This page follows a search among 10 crystals that contain cadmium for an elastic constant C44 of 23 GPa, within 1 GPa. Each candidate gets its own PET-OMat-S calculation in UPET.

The table below lists the mean nearest-neighbour distance of each candidate from earlier calculations.

| candidate | structure | mean nearest-neighbour distance (Å) |
|---|---|---|
| Be3CdSe2S2 | R3m | 2.2041 |
| MgBeCd2S4 | P3m1 | 2.3712 |
| Al7Cd | P4/mmm | 2.8471 |
| Y2CdPdSn4 | P4/mmm | 3.1620 |
| CdBi2O6 | P-31m | 2.1802 |
| CdZnS2 | P3m1 | 2.4131 |
| YCd4PO4 | P4/mmm | 2.3469 |
| Zn3CdHgS5 | R3m | 2.3992 |
| Cd4Hg2Se3S3 | P3m1 | 2.6112 |
| CdS | zinc blende | 2.5705 |

For crystals that contain cadmium, earlier results link a larger mean nearest-neighbour distance to a lower elastic constant C44 in most cases, and we pick candidates accordingly.

First comes YCd4PO4, with a result of 25 GPa. This is too high, so we move to a crystal with a larger mean nearest-neighbour distance: Zn3CdHgS5, with 2.3992 Å. It gives 22 GPa. The search therefore ends with this crystal as the one we are looking for.